The goal is the share of N replaced by S at which InN (wurtzite) has a lattice parameter a of 3.602 Å, to within 0.007 Å. Each run uses r2SCAN in the unnamed code. Runs are possible only at 0, 4.17, 6.25 and 12.5 %.

A first calculation at 0 % gives 3.548 Å. The value from the first run is too low. That run used an extreme setting, so every remaining setting lies on one side. We try 6.25 % next and get 3.585 Å. The last step went the right way, but not far enough. We go further, to 12.5 %, and get 3.622 Å. The search ends without a match. The target, 3.602 Å, lies between the results for 6.25 % and 12.5 %, and both miss the tolerance. Closest: 6.25 %, giving 3.585 Å. Linear interpolation puts the target near 9.1 %.